The aim is to find the biaxial strain in the (11-20) plane at which the density of HfSiC2 (P3m1) reaches 7.353 g/cm³ within 0.008 g/cm³. Each run uses PET-MAD-S 1.6 in UPET. Only the settings -1.5, -1, -0.5 and 0 % are available for calculation.

The search starts at 0 %, which gives 7.305 g/cm³. The last result was too low. The relevant physical fact is that stretching a crystal usually lowers its density. Accordingly, -1 % was chosen next. This run gave 7.406 g/cm³.

Drawing a straight line through the last two runs gives about -0.48 %. At -0.5 %, the nearest available setting, the result is 7.356 g/cm³. The target is met within the tolerance. The search ends with this run.